### Which of the crystals that contain antimony has the wanted effective electron mass

This search covers 10 crystals that contain antimony. The target effective electron mass is 0.79 mₑ, with a tolerance of 0.02 mₑ. One candidate at a time is calculated with r2SCAN, using VASP. Before these calculations, the structures were relaxed with another method. That method was PBE+D3(BJ).

Earlier calculations give the band gap of each candidate. The table lists them.

| candidate | structure | band gap (eV) |
|---|---|---|
| SbSeS | C2/m | 0.9 |
| ScSbSe3 | R3m | 0.9 |
| BiSbTe3 | P2/m | 0.3 |
| SbAsTe2S | R3m | 0.4 |
| AgSbO2 | P4mm | 0.8 |
| Sb2AsPO8 | Pm | 3.4 |
| Bi3SbS6 | R3m | 0.7 |
| AlSbTeSe2 | R3m | 0.4 |
| InSb3S6 | R3m | 0.6 |
| Sb8Se3S9 | Pm | 1.2 |

Earlier results for crystals that contain antimony show a pattern. Those with a larger band gap mostly have a larger effective electron mass. This guides our choice among them.

SbSeS is the first candidate. It gives an effective electron mass of 0.26 mₑ. This result is too low. A crystal with a larger band gap is tried next. That is Sb2AsPO8, with a band gap of 3.4 eV. It gives 0.78 mₑ. This is within the tolerance of the target. This crystal is the one we were looking for.